**Search among crystals of space group Cm for a given band gap**

Target: a band gap of 1.21 eV, within 0.05 eV, among 9 crystals of space group Cm. Calculations run one candidate at a time, with r2SCAN+D3(BJ) in VASP. These calculations use structures previously relaxed with PBE.

Known mean atomic mass of each candidate:

| candidate | mean atomic mass (u) |
|---|---|
| AlGaIn2N4 | 47.8 |
| Mg2Cd3HgTe6 | 112.7 |
| GaInS3 | 56.1 |
| BaCaBi2Sb2 | 139.8 |
| Lu4Se3O3 | 98.5 |
| BaMgBi2Sb2 | 137.2 |
| BaSrBi2Sb2 | 147.7 |
| Al3Ga3Bi2Sb3As | 95.7 |
| Al7InP4N4 | 30.2 |

Guide for the choice: in earlier results for crystals of space group Cm, mean atomic mass and band gap mostly move in opposite directions, a higher mean atomic mass with a smaller band gap. The search begins with Lu4Se3O3, whose band gap is 2.18 eV. Since the value is too high, BaCaBi2Sb2 is tried next for its higher mean atomic mass of 139.8 u. It gives 0.00 eV. The last two results give a linear estimate of about 116.9 u for the mean atomic mass. Among the remaining crystals Mg2Cd3HgTe6 is closest, at 112.7 u. It gives 1.22 eV. This is the crystal sought, and the search ends.